Search over 12 crystals of three elements for a minimum direct gap of 3.518 eV, to within 0.100 eV. Calculations: PBEsol in GPAW, one crystal at a time. All crystal structures had first been relaxed with LDA.

Before starting, the mean atomic mass of each crystal is available, as follows.

```json
[
  {"candidate": "Al2AsP", "structure": "P3m1", "mean atomic mass (u)": 39.96},
  {"candidate": "Mg3SeS2", "structure": "P-3m1", "mean atomic mass (u)": 36.00},
  {"candidate": "Li8SnO6", "structure": "P6_3cm", "mean atomic mass (u)": 18.01},
  {"candidate": "WAs2O7", "structure": "P2_1/c", "mean atomic mass (u)": 44.57},
  {"candidate": "W3MoO12", "structure": "P4/mmm", "mean atomic mass (u)": 52.47},
  {"candidate": "NaNO3", "structure": "R-3c", "mean atomic mass (u)": 17.00},
  {"candidate": "CsCd4As3", "structure": "P4/mmm", "mean atomic mass (u)": 100.91},
  {"candidate": "TaNbO5", "structure": "Pm", "mean atomic mass (u)": 50.55},
  {"candidate": "ZrSiO4", "structure": "Cmmm", "mean atomic mass (u)": 30.55},
  {"candidate": "GaPO4", "structure": "P3_121", "mean atomic mass (u)": 27.45},
  {"candidate": "Zr2HfO6", "structure": "Immm", "mean atomic mass (u)": 50.77},
  {"candidate": "LiGe3P3", "structure": "Pmc2_1", "mean atomic mass (u)": 45.39}
]
```

In earlier results for crystals of three elements, a smaller minimum direct gap was mostly found together with a higher mean atomic mass. This steers the choice.

Began with Al2AsP and got 1.937 eV. The value is too low, so the next pick has a lower mean atomic mass. NaNO3, with 17.00 u, gives 3.453 eV. This is the crystal sought (target 3.518 eV). Search stopped after two runs.